The question addressed was at which biaxial strain in the (001) plane the band gap of ScInSiGeO7 (P1) attains 6.125 eV, within 0.007 eV. It was answered by GLLB-SC calculations performed with GPAW 26.7.0. The geometries used were obtained from a preceding relaxation with r2SCAN. The accessible settings are restricted to -1, -0.5, 0, +0.5 and +1 %, and no runs are possible at any other value.

The first run, at 0 %, gave 6.160 eV. With the value above the target and only one run available, a second point was required. At +1 %, 6.083 eV was obtained.

According to a straight line through the last two runs, the target lies at about +0.45 %. The closest setting available, +0.5 %, gave 6.124 eV. This lies within the tolerance, and the search is ended.